This search looks among 13 crystals that contain tantalum for one whose mean nearest-neighbour distance equals 2.54 Å, within 0.02 Å. Candidates are calculated one after the other with PBEsol in VASP 6.6.1. The candidates are listed below together with their mean atomic mass, which does not need to be calculated.

```
candidate   structure  mean atomic mass (u)
NaNdTa2O6       Fm-3m                    63
ZrTa2PbSe8         Cm                   108
Ta2AsP           Amm2                   117
Ta3Si5         P4/mmm                    85
Ta2S5            Cmmm                    75
TaV3Si3Ge          Pm                    61
Ta4WMoC2N4         Cm                    90
TaNb7P8          P2/m                    67
TaVN2           P-3m1                    65
TaNbB2           Amm2                    74
Ta4RuOs3           C2                   174
TaO         rock salt                    98
Y3TaO7           Cmcm                    51
```

The choice of candidates is guided by earlier results for crystals that contain tantalum: there, a higher mean atomic mass mostly comes with a larger mean nearest-neighbour distance. The first candidate is TaVN2, with a calculated mean nearest-neighbour distance of 2.13 Å. The result is below the target. The search therefore moves to a crystal with a higher mean atomic mass, Ta2AsP (117 u), which gives 2.53 Å. This value matches 2.54 Å within the tolerance, so this crystal is the one that was looked for.